Which biaxial strain in the (100) plane gives SiGeO4 (Cmmm) the wanted volume per atom

At which biaxial strain in the (100) plane does SiGeO4 (Cmmm) reach a volume per atom of 8.926 Å³, to within 0.010 Å³? This is settled by rigid-ion Morse calculations run in LAMMPS. We can run at -1, -0.5, 0, +0.5 and +1 %, with nothing in between.

First run at 0 %: 8.868 Å³.

Current result is too low, and stretching a crystal usually gives it more volume. That points to +1 %, which comes out at 8.973 Å³.

From the last two runs, a linear estimate gives roughly +0.55 %. The closest setting that can be run is +0.5 %, and it yields 8.920 Å³.

Close enough to 8.926 Å³. Done after three runs.